We wanted to find the biaxial strain in the (0001) plane at which CdGeO3 (R-3c) had an in-plane stress of 8.01 GPa, give or take 0.90 GPa. For that we ran PBEsol in GPAW 26.7.0. Only the settings -2, -1, +1 and +2 % are admissible for the calculations.

We started at -1 % and got -4.73 GPa. Since more stretching needs more tensile stress, and our value was too low, we went to +1 % next. It came out at 4.35 GPa. A straight line through the last two runs reached the target at about +1.8 %. The nearest setting available was +2 %, and it gave 8.36 GPa. This was close enough to 8.01 GPa, so no further runs were needed.